The minimum direct gap of BN (zinc blende) should come to 10.319 eV, within 0.010 eV. Runs with HSE06@PBE in GPAW search for the biaxial strain in the (110) plane that gives it. The structures were relaxed beforehand with PBEsol, a different method. We can run at -3, -2, -1 and 0 % only.

Starting at 0 % gives 10.616 eV. Because the first run already sits at the end of the available range and its result is too high, the search continues on the one remaining side with −2 %, which yields 10.403 eV. From the last two runs, a straight line points to about −2.8 %. Running at the nearest setting, −3 %, gives 10.319 eV. The result is within tolerance, which ends the search after three runs.

The table lists every run from this page in the order it was made.

| strain (%) | minimum direct gap (eV) |
|---|---|
| 0 | 10.616 |
| −2 | 10.403 |
| −3 | 10.319 |